The question here is which of 10 crystals that contain sodium has a Debye temperature of 265.85 K, to within 20.00 K. I calculated the Debye temperature of the candidates one after another with PBEsol, using the unnamed code. Table 1 lists the volume per atom of each candidate, taken from earlier calculations.

| candidate | structure | volume per atom (Å³) |
|---|---|---|
| Na4SeSO8 | F222 | 13.4 |
| NaCu7O4 | C2/m | 13.3 |
| Na2SnO2 | P2_12_12_1 | 16.4 |
| NaZr2BiO6 | R3 | 13.5 |
| NaInS2 | I-42d | 26.2 |
| ThNa2F6 | P-62m | 13.1 |
| NaTaO3 | R3c | 11.9 |
| NaAgCl2 | Pmmn | 21.0 |
| Na2TaNbO6 | P4/mmm | 12.3 |
| Na2La2Si3O10 | I4/mmm | 10.7 |

The choice of candidates was guided by earlier results for crystals that contain sodium, in which a larger volume per atom was mostly accompanied by a lower Debye temperature.

1. My first calculation was for Na4SeSO8, giving 374.58 K.
2. That is too high. Moving to a larger volume per atom, I calculated NaAgCl2, whose volume per atom is 21.0 Å³, and found 205.25 K.
3. This is too low, so I turned to a crystal with a smaller volume per atom: Na2SnO2, whose volume per atom is 16.4 Å³. It gave 314.27 K.

The search did not yield a crystal with the target value of 265.85 K. From the trend in my results and the rule I followed, the volume per atom of such a crystal should lie between 16.4 Å³ and 21.0 Å³, but no candidate that I have not yet computed falls there. The closest was Na2SnO2, with 314.27 K.